Calculations with PET-OMAD-S in UPET are used to find the share of Hf replaced by Zr at which Hf (hcp) has a mean nearest-neighbour distance of 3.1036 Å. A deviation of up to 0.0020 Å is accepted. The search is limited to the settings 0, 25, 50, 75 and 100 %, since runs are possible there and nowhere else.

The first setting is 100 %, and it gives 3.1476 Å. The first run used a setting at one end of the range, and its result was too high. Only settings on one side of it remain. The next run uses 75 % and gives 3.1239 Å. Drawing a straight line through the last two results puts the target near 54 %. The next run is at 50 %, the nearest setting available, and gives 3.1043 Å. That lies within the tolerance around the target of 3.1036 Å. The search stops here.